This section searches 12 crystals that contain silicon for an effective hole mass of 1.439 mₑ within 0.060 mₑ. Each candidate is calculated in turn with PBEsol in VASP. The table below collects the band gap of every candidate from earlier calculations.

\begin{tabular}{lrr}
\hline
candidate & structure & band gap (eV) \\
\hline
HfTiSiGeO8 & Pm & 1.834 \\
CaMgSi2O6 & C2/c & 5.041 \\
HfSiGeSnO8 & Pm & 1.968 \\
HfSi3O8 & Immm & 3.527 \\
ZrSiGeSnO8 & I-4m2 & 2.880 \\
ZrHfTiSiS8 & I-4 & 0.521 \\
Zr2HfSiO8 & P2/m & 2.518 \\
ZrSiO4 & Pmn2\_1 & 2.507 \\
SiSnS3 & R3c & 0.771 \\
SiGe2Sn3N8 & C2 & 0.767 \\
Zr3SiO8 & Immm & 2.476 \\
Ca2SiO4 & I4/mmm & 4.264 \\
\hline
\end{tabular}

Earlier results for crystals that contain silicon show that those with a larger band gap mostly have a larger effective hole mass. This guides the choice of candidates.

We calculate Zr3SiO8 first and obtain 1.712 mₑ. We continue with HfTiSiGeO8, whose band gap is smaller at 1.834 eV, because the last result is too high. This yields 1.688 mₑ. The value exceeds the target, so we move to SiGe2Sn3N8, whose band gap of 0.767 eV is smaller. It gives 1.424 mₑ. The value lies within the tolerance, so this is the crystal in question and no further candidates need checking.